We looked for a crystal among 12 crystals of four elements whose volume per atom is 16.749 Å³, within 0.400 Å³, calculating one candidate at a time using PBEsol in VASP 6.6.1.

We already know the mean atomic mass for all candidates, as shown below.

| candidate | structure | mean atomic mass (u) |
|---|---|---|
| Al2GaIn3N6 | Cm | 46.0 |
| CaMgC2N4 | C2/m | 18.1 |
| In8CoCuPd2 | I4/mmm | 104.5 |
| TaNbTl2O6 | P4/mmm | 77.9 |
| YSc2In3N6 | P3m1 | 50.6 |
| Ba3TiAl2O8 | Cm | 45.8 |
| MoPbSO2 | P4/mmm | 73.4 |
| TiAlCo8W2 | P3m1 | 76.2 |
| Zr2V2C3N | R-3m | 41.8 |
| InB3P2N2 | Amm2 | 29.7 |
| ScInAu2S4 | P222_1 | 85.2 |
| Sr3Ru2Br2O5 | I4/mmm | 58.7 |

The choice is guided by earlier results for crystals of four elements. In these, crystals with a higher mean atomic mass mostly also have a larger volume per atom.

First in line is InB3P2N2. Its volume per atom is 12.011 Å³. That is too low, so a crystal with a higher mean atomic mass comes next: Sr3Ru2Br2O5, with a mean atomic mass of 58.7 u. It gives 16.747 Å³. This crystal meets the target of 16.749 Å³ and is the one we wanted. The search took two runs.